Search for the biaxial strain in the (001) plane that brings the minimum optical phonon frequency of SnSiO4 (Cmmm) to 130.7 cm⁻¹, within 0.9 cm⁻¹. The values are calculated with PBE in the unnamed plane-wave code. The set of possible settings is fixed. It consists of -3, -2, -1 and 0 %.

Start at 0 %. Result: 142.1 cm⁻¹.

A value that is too high at an end setting leaves one direction open. The search takes that direction. -1 % gives 136.7 cm⁻¹.

The last two runs define a straight line. It hits the target near -2.1 %. The run at -2 %, the nearest setting, gives 130.6 cm⁻¹.

The result is close enough to the target 130.7 cm⁻¹. No further run is needed.